# Selection among crystals that contain magnesium by effective electron mass

This section describes a search among 9 crystals that contain magnesium for one whose effective electron mass equals 0.387 mₑ, within 0.010 mₑ. Each candidate is calculated individually with r2SCAN in VASP. The table below lists the previously calculated band gap for each of the candidates.

```
candidate      structure  band gap (eV)
MgSiSbAs      I2_12_12_1            1.0
Mg5ZnO6            P-6m2            3.3
Mg3Zn3Cd2S8         Cmm2            2.7
Mg3Zn2Cd4Se9          Cm            1.7
Mg2CdHg3Te6           C2            0.7
SrMgTe2             R-3m            2.2
Y2MgTe4            P-6m2            1.3
Mg2SeS            P4/mmm            2.8
MgCd2Te2S           Imm2            1.5
```

Previous calculations on crystals that contain magnesium show a tendency for the effective electron mass to be larger when the band gap is larger. This tendency informs the choice of the next candidate.

1. For Mg3Zn2Cd4Se9, the first crystal considered, the calculation gives 0.138 mₑ.
2. This is too low, so a crystal with a larger band gap is chosen next: Mg3Zn3Cd2S8, with a band gap of 2.7 eV. It gives 0.224 mₑ.
3. Since the result falls short of the target, the next candidate should have a larger band gap. Mg5ZnO6, at 3.3 eV, is selected and yields 0.385 mₑ.

This crystal meets the criterion, and no further candidates need to be examined.